Target: a Young's modulus of 105 GPa, within 10 GPa. The candidates are 12 crystals of three elements. Their Young's modulus is calculated one by one with HSE06 in VASP 6.6.1.

Earlier calculations supply the volume per atom. The table gives it for every candidate.

| candidate | structure | volume per atom (Å³) |
|---|---|---|
| CdSiSb2 | I-42d | 30.206 |
| CdSiP2 | I-42d | 21.206 |
| CdSiAs2 | I-42d | 23.907 |
| Cd2SeS | I-42d | 27.209 |
| B2AsP | P-4m2 | 12.514 |
| NaTaO3 | cubic perovskite | 12.243 |
| NbRuAs | half-Heusler | 17.089 |
| ZrIrSb | half-Heusler | 20.850 |
| MgSiAs2 | I-42d | 23.324 |
| ScCuSe2 | R-3m | 25.321 |
| AgGaS2 | P3m1 | 18.939 |
| MgSiP2 | I-42d | 20.723 |

Earlier results for crystals of three elements show a trend. Those with a larger volume per atom mostly have a lower Young's modulus. This guides the choice. The rule applies only to crystals of three elements. First candidate: NaTaO3. The calculation gives 314 GPa. The result is too high. Next comes CdSiAs2, with a larger volume per atom of 23.907 Å³. Its value is 92 GPa. Linear estimate: the target lies at a volume per atom of about 23.224 Å³. Among those left, MgSiAs2 is closest, with 23.324 Å³. It gives 84 GPa. The value for MgSiAs2 lies further off than before. Other things besides the volume per atom matter. The search proceeds. Being below the target, the result points to a smaller volume per atom. For CdSiP2 (volume per atom 21.206 Å³), the calculation gave 112 GPa. This crystal is the one sought. The search ends.